Problem: find one of 15 crystals of three elements with a volume per atom of 14.8 Å³, allowing 0.7 Å³. Calculations use PBEsol in Quantum ESPRESSO 7.5, one candidate at a time.

The candidates and their known mean atomic masses:

```
candidate  structure  mean atomic mass (u)
GaB2Sb3         Imm2                 76.10
LiHF2         I4/mcm                 11.49
CoCN2       P6_3/mmc                 24.74
GaAsO4        P3_121                 34.77
ZrIn3N4        Pm-3m                 61.46
AlNi2Au        F-43m                 85.33
Al5As3P2         R3m                 42.16
MnNiPd2         Pmm2                 81.62
ScAlN2        P4/nmm                 24.99
CoCuPd         P-3m1                 76.30
TiSiC2        P6_3mc                 24.99
Al7GaN8         Pmm2                 23.17
Fe3RhN         Pm-3m                 56.89
Cd2PbS3        I-4m2                 88.03
Sr3SiO          Imma                 61.39
```

The choice is guided by a trend seen in earlier results for crystals of three elements: a higher mean atomic mass mostly comes with a larger volume per atom.

A first calculation, for Al5As3P2, yields a volume per atom of 21.9 Å³. The result exceeds the target. We therefore choose LiHF2, whose mean atomic mass is lower (11.49 u), and obtain 7.7 Å³. The result falls short of the target. We therefore choose GaAsO4, whose mean atomic mass is higher (34.77 u), and obtain 13.8 Å³. Result: no crystal found. The target was 14.8 Å³, and by the guiding rule the mean atomic mass of a suitable crystal should lie between 34.77 u and 42.16 u. None of the candidates not yet tried has mean atomic mass in this interval. The nearest value obtained was 13.8 Å³, for GaAsO4.